For Mo2SeS3 (single layer), which biaxial strain in its plane gives a minimum direct gap of 2.151 eV, within 0.030 eV? We answer this with calculations in GPAW, using HSE06@PBE. The geometries were not relaxed with the method used here but beforehand with r2SCAN. A run may be requested at -2.4, -1.2, 0, +1.2 and +2.4 %, but not at any other setting.

Starting at −2.4 %, we obtain 2.223 eV.

With the first setting already at the limit of the range and its result too high, every remaining candidate lies on one side. Next in line is 0 %, with a result of 2.066 eV.

Drawing a straight line through the last two results, we expect the target at about −1.3 %. The nearest setting we can use is −1.2 %. It gives 2.207 eV.

No available setting meets the tolerance. The neighbouring settings −1.2 % and 0 % give results on either side of 2.151 eV, and the closest is −1.2 %, at 2.207 eV. Interpolating linearly between them, the target would be reached at roughly −0.7 %.